The search covers 8 crystals that contain indium. Target: a Debye temperature of 255.92 K, within 9.00 K. Each run is one PET-OMat-S calculation in UPET for one candidate. Each candidate has a known mean atomic mass, as follows:

| candidate | structure | mean atomic mass (u) |
|---|---|---|
| GaIn3N4 | Amm2 | 58.78 |
| ScGaIn2O6 | P-6m2 | 44.03 |
| AlGa2In2P5 | Imm2 | 55.09 |
| InNi3Bi | P-6m2 | 99.98 |
| In2NiPd | C2/m | 98.69 |
| YScIn2N4 | Fmmm | 52.44 |
| Al3In2Bi5 | R3m | 135.55 |
| Al2InAs2N | Imm2 | 55.44 |

Earlier results for crystals that contain indium show that a higher mean atomic mass mostly goes with a lower Debye temperature. This guides the choice. The search begins with Al3In2Bi5, which gives 164.09 K. The result is below the target. Next: a crystal with a lower mean atomic mass, namely InNi3Bi (99.98 u). Result: 253.61 K. This crystal meets the target of 255.92 K. The search ends after two runs.